The question was at which share of In replaced by Al the lattice parameter a of GaIn3O6 (R3) reaches 5.42 Å, to within 0.03 Å. I've tried to answer it with MACE-MPA-0+D3(BJ) calculations in MACE 0.3.16. Bear in mind that the only settings available for runs are 0, 33.3, 66.7 and 100 %.

The first run, at 66.7 %, gave 5.03 Å. Too low, then, though from one point there's no telling which way to go. I therefore did a second run at 100 %, which came out at 4.84 Å. That was the wrong direction. Going to the other side, at 33.3 %, gave 5.22 Å. Still short of the target, though heading the right way, so I pushed on to 0 % and got 5.41 Å. That falls within the tolerance, so no further runs were needed.